The aim is to find the pressure at which the band gap of GeO2 (rutile) equals 1.689 eV, within a tolerance of 0.020 eV. The calculations use PBE in FLEUR. The structures used here are those obtained from a previous relaxation with PBEsol. The set of settings at which calculations were possible is limited to 0, 1.5, 3 and 6 GPa.

The starting point is 0 GPa, for which the calculation returns 1.615 eV. A value that is too low at an extreme setting leaves only one direction open. Accordingly, 1.5 GPa was examined next, and it gave 1.690 eV. This lies within the tolerance around the target of 1.689 eV, and the search ends after two runs.